For AlP (zinc blende), we look for the thickness of a film with (110) faces that gives a mean nearest-neighbour distance of 2.3418 Å within 0.0002 Å. The mean nearest-neighbour distance is calculated with PBEsol, using the unnamed plane-wave code. For this question, the set of allowed settings is fixed: 5.8, 9.7, 13.6 and 17.4 Å.

The first run, at 17.4 Å, gives 2.3512 Å. The result of the first run, made at the edge of the range of settings, was above the target. This leaves settings on one side only. Of these, 13.6 Å is run next, with the result 2.3471 Å.

The last step went the right way but not far enough. The next run is further on, at 9.7 Å. It gives 2.3425 Å. Continuing in the same direction, we run at 5.8 Å. The result is 2.3419 Å. This lies within the tolerance around the target, and the search is complete after four runs.